At which biaxial strain in the (0001) plane does MnFeGe2 (P6/mmm) have a maximum atomic spin moment of 1.32 μB? Tolerance 0.01 μB. Runs use LDA in Quantum ESPRESSO. Settings are limited to -0.5, 0, +0.5 and +1 %. Other values cannot be run.

First calculation at 0 % gives 1.36 μB. Too high. Probe at +1 % to find the direction. It gives 1.44 μB. From a straight line through the last two results: about -0.50 %. Nearest setting, -0.5 %, gives 1.32 μB. This meets the target of 1.32 μB. Done after three runs.